The search covers 14 crystals of three elements. The goal is a maximum zone-centre phonon frequency without LO shift of 406.6 cm⁻¹, within 30.0 cm⁻¹. Each candidate is calculated in turn with PET-MAD-S 1.6 in UPET. For each candidate, the volume per atom is already known from earlier calculations. The values follow.

```
candidate,volume per atom (Å³)
In2AsN (P3m1),21.4
NaAgCl2 (P4/mmm),21.8
Ni3Sn2P2 (R-3m),15.6
Mg2AsN3 (Cmc2_1),12.0
InAg2Sn (Cmmm),20.9
La2BiSb3 (Aem2),31.5
Zn4SeO7 (F-43m),12.3
InAuS2 (P3m1),24.5
GaH2F (P4/mmm),11.3
ZrWSi4 (F222),14.7
HfSi4C5 (I-4),11.3
BeGeAs2 (P3m1),20.1
Zr4Hf3N7 (C2/m),11.9
CuAu2Bi (Heusler),19.6
```

The candidates are crystals of three elements. In earlier results for such crystals, a larger volume per atom mostly went with a lower maximum zone-centre phonon frequency without LO shift. This rule guides the search.

The first candidate is Zr4Hf3N7. Its maximum zone-centre phonon frequency without LO shift comes out at 504.5 cm⁻¹. The result lies above the target. Next is Zn4SeO7, with a larger volume per atom of 12.3 Å³. It gives 672.5 cm⁻¹. Zn4SeO7 moved the result the wrong way despite its volume per atom. The volume per atom does not decide everything. The search continues. As the value is too high, a candidate with a larger volume per atom is selected, namely ZrWSi4, with 14.7 Å³. Its result is 442.9 cm⁻¹. By a straight line through the last two results, the target lies near a volume per atom of 15.1 Å³. Ni3Sn2P2 comes closest among the rest (15.6 Å³) and gives 403.6 cm⁻¹. This crystal matches the target. The search ends after four runs.